Target in-plane stress for FeNi (P4/mmm): search over biaxial strain in the (001) plane

The aim is to find the biaxial strain in the (001) plane at which the in-plane stress of FeNi (P4/mmm) reaches −0.6 GPa, within 0.1 GPa. This is determined by calculations with EAM in LAMMPS. Calculations are available only at the following settings: -1, -0.5, +0.5 and +1 %.

The search starts at +0.5 %, with a result of 0.5 GPa. It is known that more stretching needs more tensile stress. As the value was too high, the search moved to −1 %, and the result was −1.3 GPa. From a straight line through the two latest runs, the target lies at about −0.42 %. The nearest setting available is −0.5 %. It gives −0.6 GPa. This lies within the tolerance of the target value, and the search ends here.